This search looks for the biaxial strain in the (100) plane at which the mean nearest-neighbour distance of AlInCu2O4 (Imm2) equals 1.9118 Å, with a tolerance of 0.0010 Å. The calculations are done with SevenNet-0+D3(BJ) in SevenNet. Runs can be performed at -1, -0.5, 0, +0.5 and +1 % and at no other settings.

Run one is made at 0 % and gives 1.8980 Å. So far the result is too low. It is known that stretching a crystal usually moves its atoms apart. The search therefore moves to +1 %, which gives 1.9125 Å. This meets the tolerance. The search is complete.